Our question: which of 15 crystals that contain titanium has a longitudinal speed of sound of 7.18 km/s, within 0.10 km/s? We calculate the longitudinal speed of sound for one candidate at a time, with PBEsol in the unnamed plane-wave code. Each candidate's volume per atom is known from earlier calculations. The table lists them.

| candidate | structure | volume per atom (Å³) |
|---|---|---|
| BaTiO3 | cubic perovskite | 12.513 |
| Ba2ZrTiS6 | Fm-3m | 23.013 |
| TiTaW2Si4 | Pmm2 | 14.827 |
| TiTaSi4 | F222 | 14.051 |
| Ti3WSi4 | Pmm2 | 14.489 |
| TiTaSi4 | P2/c | 14.041 |
| TiVC | P4/nmm | 11.368 |
| Ti3TaSi4 | Pmm2 | 14.816 |
| Ba2TiSnO6 | Fm-3m | 13.232 |
| TiNbAl12W2 | Pmmm | 15.161 |
| Ti3NbSi2Ge2 | Pmmm | 15.191 |
| TiIn3C3 | P6_3/mmc | 15.002 |
| Ti6SiGe2 | P-62m | 15.690 |
| BaTiSe3 | cubic perovskite | 24.816 |
| Ba2ZrTiSe6 | Fm-3m | 26.358 |

Here a rule from crystals that contain titanium helps. As the volume per atom goes up, the longitudinal speed of sound mostly goes down in these crystals. We choose accordingly.

Our first calculation is for TiVC. It gives 8.45 km/s. Since the value exceeds the target, the next candidate should have a larger volume per atom. This is Ti6SiGe2, at 15.690 Å³, which yields 6.85 km/s. Fit a straight line to the last two points. The target falls at a volume per atom of roughly 14.799 Å³. We pick Ti3TaSi4 (14.816 Å³), the nearest one left. We get 6.79 km/s. Against expectation, Ti3TaSi4 moved us away from the target. The volume per atom does not settle everything. We continue the search. To bring the value up, the next candidate has a smaller volume per atom: TiTaSi4 (P2/c) (14.041 Å³). The result is 7.17 km/s. This crystal meets the target, 7.18 km/s, and we stop after four runs.